I look among 11 crystals of space group P3m1 for one with a minimum optical phonon frequency of 27.5 cm⁻¹ within 5.0 cm⁻¹, calculating each candidate in turn with PET-OMat-S in UPET 0.3.1.

I list below the bulk modulus of each candidate, as known from earlier calculations.

```json
[
  {"candidate": "AlWN2", "bulk modulus (GPa)": 235},
  {"candidate": "In2Cu2Au", "bulk modulus (GPa)": 82},
  {"candidate": "Ti2AlW2C3", "bulk modulus (GPa)": 209},
  {"candidate": "ZrTi2CN2", "bulk modulus (GPa)": 248},
  {"candidate": "AlGa2As3", "bulk modulus (GPa)": 62},
  {"candidate": "In6SbAs4P", "bulk modulus (GPa)": 46},
  {"candidate": "MnRhBiAs", "bulk modulus (GPa)": 73},
  {"candidate": "Ga3In3Sb2As4", "bulk modulus (GPa)": 47},
  {"candidate": "Co3Ni4Ge4", "bulk modulus (GPa)": 166},
  {"candidate": "In2CS", "bulk modulus (GPa)": 62},
  {"candidate": "AlCo2Ag2As", "bulk modulus (GPa)": 91}
]
```

For crystals of space group P3m1, a higher bulk modulus has mostly gone with a higher minimum optical phonon frequency in earlier results, and this guided my choice.

For AlWN2, the first candidate, I get 171.3 cm⁻¹.

That is too high, so I take a crystal with a lower bulk modulus next: In6SbAs4P, with 46 GPa. It gives 24.8 cm⁻¹.

It matches the target of 27.5 cm⁻¹, so the search ends with this crystal.